From 11 crystals of space group P3m1, a crystal with a band gap of 2.315 eV, within 0.100 eV, is to be found. Candidates are calculated singly with GLLB-SC in GPAW. Prior to these calculations, the structures had been relaxed with PBEsol. The mean atomic mass, already known for each candidate, is listed below.

| candidate | mean atomic mass (u) |
|---|---|
| LiAg2BrCl2 | 62 |
| Al3InN4 | 31 |
| Al2AsP | 40 |
| In2AsP | 84 |
| Y3Sc2GaN6 | 43 |
| Si2Ge | 43 |
| Zn3BeS4 | 42 |
| Zn3Se2S | 64 |
| Al2InP3 | 44 |
| MgZnHgTe3 | 112 |
| Zn2Cd4SeS5 | 68 |

The choice is guided by a trend seen in earlier results for crystals of space group P3m1: as the mean atomic mass rises, the band gap mostly falls.

The search starts with In2AsP, for which 0.672 eV is obtained. The result is too low. Al2InP3, whose mean atomic mass is lower at 44 u, follows and gives 2.321 eV. With two runs made in total, this crystal is identified as the one sought.